This search looks for the thickness of a film with (11-20) faces that gives MgCdSe2 (R3m) an electron affinity of 4.12 eV ± 0.02 eV. The runs are made with PBE in the unnamed code. Results can be obtained at 4.3, 6.5, 8.6 and 10.8 Å only.

The first run, at 4.3 Å, gives 3.66 eV. The first run used a setting at one end of the range. Its value was too low. Only settings on one side remain. The next run uses 8.6 Å. It gives 4.06 eV. The result is still short of the target, though it moved the right way. The next run, at 10.8 Å, gives 4.11 eV. This matches the target of 4.12 eV within the tolerance. The search stops here.